### Adjusting biaxial strain in the (0001) plane to reach a set mean nearest-neighbour distance for GaAlP2 (P3m1)

At which biaxial strain in the (0001) plane does the mean nearest-neighbour distance of GaAlP2 (P3m1) come to 2.3717 Å, within 0.0020 Å? This is determined by calculations with PBEsol in VASP 6.6.1. No settings other than -2, -1, 0, +1 and +2 % can be run.

A first run at 0 % gives a value of 2.3591 Å. Status: the value is too low. It is known that stretching a crystal usually moves its atoms apart. Setting +2 % lies on the side this indicates, and its result is 2.3760 Å. The target lies between the results at 0 % and +2 %. The next run, at +1 %, gives 2.3710 Å. This agrees with the target within tolerance, which ends the search.